To find the isotropic strain that gives SiC (zinc blende) a width of the top valence band of 4.40 eV within 0.02 eV, I ran a series of PBE calculations with the unnamed code. Only a fixed set of settings could be run, namely -2.5, -2, -0.5, 0, +0.5, +1, +1.5, +2, +2.5 and +3 %.

A first run at 0 % resulted in 4.63 eV. The result lay above the target, and with only one run the direction was unclear. A run at +2.5 % gave 4.35 eV. From a straight line through the previous two runs, I estimated about +2.05 %. The nearest setting available was +2 %, where the value came out as 4.40 eV. Since this value lies within the tolerance, no further runs were needed, and the search took three runs in total.